The workflow varies the pressure for Ga3AlAs4 (Amm2). It stops when the calculated density is within 0.03 g/cm³ of 4.83 g/cm³. All runs use PET-OMat-S in UPET. The available settings are limited to 0, 2, 4, 6 and 8 GPa.

The search starts at 0 GPa. The result is 4.68 g/cm³. The current value is too low. It is known that pressure raises the density. The search therefore moves to 4 GPa, which gives 4.96 g/cm³. Fitting a straight line to the last two runs gives an estimate of 2.1 GPa. The run is made at 2 GPa, the nearest available setting. The result is 4.83 g/cm³. The target of 4.83 g/cm³ is met at 2 GPa, with 4.83 g/cm³.

The following table summarizes every run. Rows follow the order in which the runs were made.

```
pressure (GPa),density (g/cm³)
0,4.68
4,4.96
2,4.83
```